Selecting among crystals of space group I-4 a crystal with a chosen effective hole mass

Our question is which of 10 crystals of space group I-4 has an effective hole mass equal to 0.656 mₑ, within a tolerance of 0.020 mₑ. We answer it by calculating one candidate at a time, with HSE06 in VASP 6.6.1. Before we begin, it is helpful to see the band gap of each candidate. The values in the table come from earlier calculations.

```
candidate,band gap (eV)
Be2SiSnSb4,0.5
Cd2SiSnP4,2.0
Be2GeSnP4,1.6
BeAg2SnS4,2.2
ZnInCdCuS4,1.8
TlCu2BSe4,1.0
AlCdCuHgSe4,1.2
LiAgB2S4,3.1
CdCuAgI4,2.7
Cu2HgSnSe4,0.4
```

Within crystals of space group I-4, earlier results show that the effective hole mass is mostly larger when the band gap is larger. This observation guides the choice that follows.

We begin with ZnInCdCuS4. Its effective hole mass comes out as 0.573 mₑ. The result lies below the target. We therefore turn to Cd2SiSnP4, which has a larger band gap of 2.0 eV, and obtain 0.332 mₑ. Against our expectation, Cd2SiSnP4 takes us further from the target. Evidently the band gap does not determine the result on its own. Since the value is too low, the next candidate should have a larger band gap. We take LiAgB2S4 (3.1 eV) and find 1.022 mₑ. Assuming a straight line through the two most recent points, the target should correspond to a band gap of about 2.5 eV. We therefore calculate CdCuAgI4, whose band gap of 2.7 eV is closest, and obtain 0.644 mₑ. Its value matches the target of 0.656 mₑ within the tolerance, so this crystal is the one we sought.